Our task is to find the biaxial strain in its plane that brings the mean nearest-neighbour distance of WMoTe2S2 (single layer) to 2.5033 Å, within 0.0008 Å. Each trial is a calculation with PBEsol, run in VASP 6.6.1. Runs can only be made at 0, +1, +2 and +3 %.

The first run, at 0 %, gives 2.4936 Å.

Here the result is too low. Since stretching a crystal usually moves its atoms apart, we can tell where to look rather than guess. The next run uses +1 %, and it yields 2.4989 Å.

From the last two points, a straight line predicts the target at roughly +1.8 %. At +2 %, the nearest available setting, we get 2.5038 Å.

The result lies within the tolerance, so no further runs are needed.